# Dependence of the volume per atom of Al4Ni (C2/m) on pressure

At which pressure does the volume per atom of Al4Ni (C2/m) come to 13.8 Å³, within 0.1 Å³? We answer this with EAM calculations in LAMMPS 22 Jul 2025. Calculations are available only at 0, 5, 10 and 15 GPa.

A first run at 0 GPa returns 14.4 Å³.

It is known that pressure lowers the volume per atom. As the result was too high, the search moved to 5 GPa and obtained 13.8 Å³. This value falls within the tolerance, and no further runs are needed.